The task is to find the strain along [001] under uniaxial stress that gives TiRuO4 (P-42_1m) a transverse strain of -0.17 %, to within 0.04 %. The runs use r2SCAN in the unnamed code. Calculations are available only at the following settings: -1, -0.5, +0.5 and +1 %.

The first run, at +1 %, gives -0.34 %.
So far the result is too low. It is known that a crystal that is stretched in one direction usually shrinks across it. The search therefore continues with -0.5 % and obtains 0.22 %.
A straight line through the last two runs reaches the target at about +0.54 %. The nearest available setting is +0.5 %, which gives -0.15 %.
The target is reached at +0.5 %, with -0.15 %, after three runs.